This search sought the biaxial strain in the (110) plane giving Mg2ZnCdO4 (P4/mmm) a minimum direct gap of 1.84 eV, within 0.02 eV. All runs used PBE with SIESTA. Runs were possible only at -2, -1, 0, +1 and +2 %.

A first calculation at +2 % returned 1.70 eV. Since the opening run sat at the edge of the available settings and came out too low, only one direction was left to search. 0 % followed and returned 2.00 eV. The last two results, joined by a straight line, pointed to about +1.1 %. The nearest setting was +1 %, which gave 1.85 eV. As this lay within the tolerance, the search stopped here, having used three runs.